### Effect of biaxial strain in the (0001) plane on the volume per atom of Sb2Te2S (R3m)

Calculations with PET-MAD-S 1.6+D3(BJ) in UPET were run to find the biaxial strain in the (0001) plane that brings the volume per atom of Sb2Te2S (R3m) to 29.64 Å³, within 0.02 Å³. At present, runs can be set up at -0.5, 0, +0.5 and +1 % only.

The search begins at −0.5 %, which gives 29.39 Å³. So far the value is too low. Since stretching a crystal usually gives it more volume, the next setting lies on the side that corrects this, and 0 % gives 29.52 Å³. From a linear estimate through the last two runs, the target lies at about +0.46 %. The closest setting, +0.5 %, gives 29.65 Å³. With this, the search is complete after three runs.